Among 9 titanium-doped crystals that contain tellurium, one was sought with a change in volume per atom of 0.52 %, within 0.08 %. The r2SCAN+rVV10 calculations, run in the unnamed code, took one candidate at a time.

The table below shows the distance to the site's neighbours for every candidate, taken from earlier calculations.

| candidate | crystal structure | defect | mean distance to neighbours (Å) |
|---|---|---|---|
| PbTe | rock salt | Ti-doped, cell of 32 atoms | 3.0295 |
| Ge2Sb2Te5 | P-3m1 | Ti-doped, cell of 36 atoms | 2.8173 |
| GeSb4Te6S | P-3m1 | Ti-doped, cell of 48 atoms | 2.8719 |
| MoTe2 | P6_3/mmc | Ti-doped, cell of 24 atoms | 2.7182 |
| GaInTe2 | I4/mcm | Ti-doped, cell of 32 atoms | 2.6347 |
| Mo3Te4 | R-3 | Ti-doped, cell of 28 atoms | 2.8572 |
| GeBi2Te4 | R-3m | Ti-doped, cell of 28 atoms | 2.8905 |
| Mg2AlAgTe4 | I-42m | Ti-doped, cell of 40 atoms | 2.6902 |
| MgTe | wurtzite | Ti-doped, cell of 48 atoms | 2.8023 |

Earlier results for titanium-doped crystals that contain tellurium showed that those with a larger distance to the site's neighbours mostly had a smaller change in volume per atom, and this guided the choice.

Ti-doped GeSb4Te6S was calculated first. Its change in volume per atom came to -0.49 %. With the result too low, the next pick was Ti-doped MoTe2, whose distance to the site's neighbours was smaller at 2.7182 Å. It gave 0.59 %. This was the crystal in question, since its value lay within the tolerance of the target.